We have 15 crystals of four elements, and we want the one whose volume per atom comes to 13.49 Å³, give or take 0.70 Å³. Each candidate gets its own PBEsol calculation in VASP 6.6.1.

To guide the choice we have the mean atomic mass for all candidates, as listed here.

\begin{tabular}{lrr}
\hline
candidate & structure & mean atomic mass (u) \\
\hline
SrTaP2Br & Ima2 & 82.08 \\
Hf2CrCN2 & I4/mmm & 74.83 \\
LiGaSeS & I2\_12\_12\_1 & 46.92 \\
HfTaNb2O8 & Pmmm & 56.10 \\
In6Sb4AsP & P3m1 & 106.82 \\
Si5Ge4SnC2 & Pm & 47.81 \\
HfTiN2F2 & P-4m2 & 48.73 \\
Y2CN2O2 & P-3m1 & 35.69 \\
Li2HfNiS4 & P2/m & 47.41 \\
YAgTeS & Pmm2 & 89.11 \\
TaNb2Al7Cu & Cm & 56.29 \\
NbFeIr2O8 & Imm2 & 55.10 \\
HfSi2GeO8 & C2/m & 36.27 \\
AlInHgSe4 & I-4 & 94.04 \\
HfTiV2O8 & P2 & 38.02 \\
\hline
\end{tabular}

Earlier results give a useful rule for crystals of four elements: where the mean atomic mass is higher, the volume per atom is mostly larger as well. We let this guide the choice.

We begin with LiGaSeS. The calculation gives 21.26 Å³.

Too high. Y2CN2O2, whose mean atomic mass is 35.69 u, is lower in mean atomic mass and gives 13.66 Å³.

That settles it: this is the crystal we were looking for, found after two runs.